This entry follows a search among 11 crystals that contain phosphorus for a minimum direct gap of 1.552 eV, to within 0.080 eV. Each candidate was calculated in turn with GLLB-SC in GPAW 26.7.0. Structures were relaxed with PBE first, and the properties were then calculated on those fixed structures with a different method. For each candidate the mean atomic mass is already known. It is listed here.

```
candidate    structure  mean atomic mass (u)
Ga2AsP           P-4m2                  61.3
AlGaInP3          Imm2                  50.7
Ga4AsP3          P-43m                  55.8
KLi2PS4          I-42m                  26.5
B4SbP3           P-43m                  32.2
Al2Ga2AsP3          Cm                  45.2
Al3As2P           P3m1                  43.6
AlGa2P3           P3m1                  43.2
InP               R-3m                  72.9
Al3In2As3P2         Cm                  59.7
AuSn2PO6          Pmm2                  56.1
```

Earlier data on crystals that contain phosphorus point the way here. Those with a higher mean atomic mass mostly show a smaller minimum direct gap.

1. The search begins with KLi2PS4, which gives 4.393 eV.
2. Too high, so we looked for a higher mean atomic mass. The choice is Ga2AsP, whose mean atomic mass is 61.3 u, and the result is 1.506 eV.

The search is finished: this is the crystal that was sought, found after two runs.